### Search among crystals that contain gallium for a specified band gap

The task is to find, among 13 crystals that contain gallium, one whose band gap equals 2.2 eV within 0.1 eV. Each candidate is calculated in turn with SIESTA 5.4.2 at the PBE+D3 level. The geometries used here had been relaxed with PBEsol.

The mean atomic mass of each candidate is already known and is listed below.

| candidate | structure | mean atomic mass (u) |
|---|---|---|
| AlGaInSb3 | P3m1 | 96.13 |
| Al5GaAs6 | Pmm2 | 54.51 |
| Al5GaSb6 | Pmm2 | 77.93 |
| Ga4InN5 | R-3m | 46.37 |
| Ga8AsP7 | Cm | 53.10 |
| Ga2O3 | C2/m | 37.49 |
| GaInSb2 | Cm | 107.02 |
| AlGa4Sb5 | R3m | 91.47 |
| GaP | wurtzite | 50.35 |
| GaInAs2 | P3m1 | 83.60 |
| Ga2InP3 | I-4m2 | 57.86 |
| Ga5SbAs4 | Imm2 | 77.01 |
| Ga3InO6 | R3 | 42.00 |

Earlier results for crystals that contain gallium show that a higher mean atomic mass mostly goes with a smaller band gap. This is used to guide the choice of candidates.

The search is begun with Al5GaAs6, for which 1.5 eV is obtained.

As the value lies below the target, Ga2O3 is selected, having a lower mean atomic mass of 37.49 u. It gives 2.2 eV.

This crystal is accordingly taken as the one that was looked for, and no further crystals are examined.